The aim is a mean nearest-neighbour distance of 3.130 Å (tolerance 0.002 Å) for ZrHf (WC type), to be reached by varying the pressure. Calculations use PBE in SIESTA 5.4.2. No setting other than 0, 1.5, 3 and 4.5 GPa can be sampled.

The first run, at 0 GPa, gives 3.167 Å. 1.5 GPa is chosen next because the value is too high and pressure usually brings the atoms closer together. This run gives 3.154 Å. The last two results, joined by a straight line, meet the target at roughly 4.3 GPa. At 4.5 GPa, the nearest setting, the calculation yields 3.129 Å. This value falls inside the tolerance, which concludes the search.

Below, the runs appear in the order in which they were made.

```
pressure (GPa)  mean nearest-neighbour distance (Å)
0                                             3.167
1.5                                           3.154
4.5                                           3.129
```